# Screening of crystals of two elements for a target maximum zone-centre phonon frequency without LO shift

Which of 12 crystals of two elements has a maximum zone-centre phonon frequency without LO shift of 348 cm⁻¹, within 20 cm⁻¹? The maximum zone-centre phonon frequency without LO shift is calculated with PET-OMat-S+D3(BJ) in UPET 0.3.1, one candidate at a time. For each candidate, the bulk modulus from earlier calculations is given in the table below.

| candidate | structure | bulk modulus (GPa) |
|---|---|---|
| Bi2Se3 | R-3m | 38.53 |
| BaTe | rock salt | 30.70 |
| In2Te5 | I4/m | 24.36 |
| AlAs | zinc blende | 73.06 |
| BaSe3 | C2/m | 40.35 |
| GaAs | zinc blende | 66.26 |
| Bi2S3 | R-3m | 35.63 |
| SiS2 | CdI2 type | 51.16 |
| SnC | zinc blende | 127.01 |
| Bi3Sb5 | R3m | 38.44 |
| PbO | P4/nmm | 29.13 |
| AlP | zinc blende | 87.87 |

In earlier results for crystals of two elements, the bulk modulus and the maximum zone-centre phonon frequency without LO shift mostly rise together: a higher bulk modulus is accompanied by a higher maximum zone-centre phonon frequency without LO shift. The choice of candidates follows this trend. Starting with AlP, the result is 443 cm⁻¹. Since the result is too high, a lower bulk modulus is required. The candidate AlAs (73.06 GPa) gives 360 cm⁻¹. This is the crystal that was sought, and the search ends after two runs.